Screening crystals that contain zinc by band gap

The goal is a band gap of 4.46 eV, within 0.07 eV. There are 9 crystals that contain zinc to choose from, and each is calculated with PBEsol in the unnamed code only when needed. Before starting, look at the shortest interatomic distance of the candidates, which earlier calculations provide:

| candidate | shortest distance (Å) |
|---|---|
| Cu2ZnSnS4 (I-4) | 2.271 |
| ZnSnN2 (Pna2_1) | 2.035 |
| ZnSO4 (F-43m) | 1.472 |
| ZnPbO3 (R3c) | 2.021 |
| Zn2SbN3 (Cmc2_1) | 1.971 |
| LaZnSbO (P4/nmm) | 2.388 |
| AlZnInO4 (R3m) | 1.880 |
| InGaZnO4 (R3m) | 1.914 |
| Mn3ZnN (Pm-3m) | 1.863 |

To pick the next candidate, we use a trend seen in earlier results for crystals that contain zinc: a larger shortest interatomic distance mostly comes with a smaller band gap.

1. As a first candidate, AlZnInO4 gives 1.80 eV.
2. With the value below the target, ZnSO4 is chosen for its smaller shortest interatomic distance of 1.472 Å. It yields 4.50 eV.

The search among the candidates therefore ends with this crystal, whose result lies within the tolerance.